Which of 14 crystals that contain copper has a shear modulus of 40.5 GPa, within 1.0 GPa? The shear modulus is calculated with EAM in LAMMPS 22 Jul 2025, one candidate at a time. Known volumes per atom of the candidates, from earlier calculations:

\begin{tabular}{lr}
\hline
candidate & volume per atom (Å³) \\
\hline
Co4Cu3Ag (I4/mmm) & 12.25 \\
AlCo2Cu (P3m1) & 12.35 \\
Co3Ni3Cu2 (P-4m2) & 11.20 \\
CoCuAg2 (R3m) & 14.57 \\
AlCu3Pt (R3m) & 13.15 \\
Cu4Ag3Pt (R3m) & 14.30 \\
CoCu5Pt (Cm) & 11.71 \\
Co3Cu (C2/m) & 11.30 \\
CoCuAg (P3m1) & 13.69 \\
Ni2Cu3Au3 (P2/m) & 13.61 \\
FeCo2Cu (P4/mmm) & 11.45 \\
AlCuWMo (F-43m) & 15.73 \\
Al3Cu4 (C2/m) & 12.81 \\
Co2CuPt (P2/m) & 11.87 \\
\hline
\end{tabular}

Earlier results for crystals that contain copper show that those with a larger volume per atom mostly have a lower shear modulus. This guides the choice.

For Co3Ni3Cu2, tried first, the shear modulus comes out at 72.0 GPa.

Too high, hence CoCuAg2, with volume per atom 14.57 Å³, which is larger. It gives 40.4 GPa.

This matches 40.5 GPa within the tolerance, so this crystal is the one looked for.